Among 11 crystals of four elements, we look for a formation energy of -1.70 eV/atom, within 0.10 eV/atom. Calculations with r2SCAN in VASP handle one candidate at a time.

For each candidate, the mean nearest-neighbour distance comes from earlier calculations. They are listed below.

| candidate | mean nearest-neighbour distance (Å) |
|---|---|
| HfTi2SiO8 (Pmmm) | 1.904 |
| In4TeSeO4 (Cmmm) | 2.398 |
| Na2Cu2TeSe (P4mm) | 2.733 |
| Cu2HgSiS4 (I-42m) | 2.239 |
| Ge3Sn2Te4Se (Cm) | 2.815 |
| Mg4Hg2TeSe5 (P3m1) | 2.619 |
| ZnIn2SnO6 (P-6m2) | 2.040 |
| ZnCd2HgS4 (Pc) | 2.439 |
| NiCuPd2Sn4 (C2/m) | 2.609 |
| ScAl2GaN4 (P-42m) | 1.938 |
| LaScTa2O8 (I-4) | 1.962 |

For crystals of four elements, the mean nearest-neighbour distance and the formation energy tend to rise together. Earlier results show that a larger mean nearest-neighbour distance mostly means a higher formation energy. The search follows that hint. The first calculation is for LaScTa2O8. It yields -3.44 eV/atom. This is below the target. A candidate with a larger mean nearest-neighbour distance should help, and ZnCd2HgS4 has one, at 2.439 Å. Its result is -0.68 eV/atom. Following a straight line through the last two points leads to a mean nearest-neighbour distance of about 2.263 Å. Among the remaining crystals, Cu2HgSiS4 is closest, at 2.239 Å. It yields -0.50 eV/atom. Against expectation, the result for Cu2HgSiS4 drifts away from the target. So the mean nearest-neighbour distance is only part of the picture. The search carries on. Next, ZnIn2SnO6 was chosen for its smaller mean nearest-neighbour distance of 2.040 Å, since the previous value was too high. It yields -1.64 eV/atom. That makes this crystal the answer. It took four runs to find it.